The band gap of crystals of two elements: locating a target value

Exercise: which of 10 crystals of two elements has a band gap of 6.09 eV, within 0.20 eV? The band gap is calculated with mBJ in VASP, one candidate at a time. All structures were first relaxed. This was done with HSE06.

We start from the mean atomic mass, which is known for all candidates:

| candidate | structure | mean atomic mass (u) |
|---|---|---|
| PbSe | rock salt | 143.09 |
| MgO2 | Pa-3 | 18.77 |
| CdSe | zinc blende | 95.69 |
| CaF2 | fluorite | 26.02 |
| Y2O3 | R-3c | 45.16 |
| HfO2 | Pca2_1 | 70.16 |
| ZnO | rock salt | 40.69 |
| ZnO | wurtzite | 40.69 |
| ZrO2 | rutile | 41.07 |
| FeSi | P2_13 | 41.97 |

What do earlier results tell us? For crystals of two elements, the band gap is mostly smaller when the mean atomic mass is higher. We pick candidates with this in mind. The first candidate is CaF2. Its band gap comes out as 10.23 eV. We are too high. A crystal with a higher mean atomic mass should help. HfO2 has 70.16 u and gives 6.06 eV. This crystal is the one we were looking for.